Which of 14 crystals of 5 elements had a formation energy of −1.5645 eV/atom, within 0.1000 eV/atom? We calculated one candidate after another with PBEsol in VASP. The mean atomic mass was already known for each candidate and is listed below.

\begin{tabular}{lrr}
\hline
candidate & structure & mean atomic mass (u) \\
\hline
CoNiCuAgSn4 & P2/m & 95.5 \\
LaScAlGaO6 & R3 & 37.7 \\
Mg4GaInAg2S8 & Amm2 & 47.1 \\
BaZrHfPbO6 & Pmmm & 71.0 \\
CoNi5PdIrSi8 & Pm & 54.7 \\
MgCu2SiSe2S2 & Fmm2 & 50.2 \\
Ti4V4Mn4Fe3Co & I4mm & 52.6 \\
NaGaHg2Se3S & Cm & 95.4 \\
NaCaYCu2S4 & P-42m & 45.3 \\
Cd4Hg2Te4SeS & C2 & 122.7 \\
BaNaTiBiO6 & F-43m & 51.3 \\
Y2Sc4AlGaN8 & Cmmm & 35.4 \\
YSc2AlInN5 & Imm2 & 39.1 \\
WMoSbAsP2 & Pm & 89.7 \\
\hline
\end{tabular}

We relied on a trend seen earlier for crystals of 5 elements, where those with a higher mean atomic mass mostly also had a higher formation energy.

The search began with Mg4GaInAg2S8, at −0.9438 eV/atom.

Since the result was too high, we chose Y2Sc4AlGaN8, with a lower mean atomic mass of 35.4 u. It gave −1.5710 eV/atom.

With this result the crystal was identified, and the search was complete.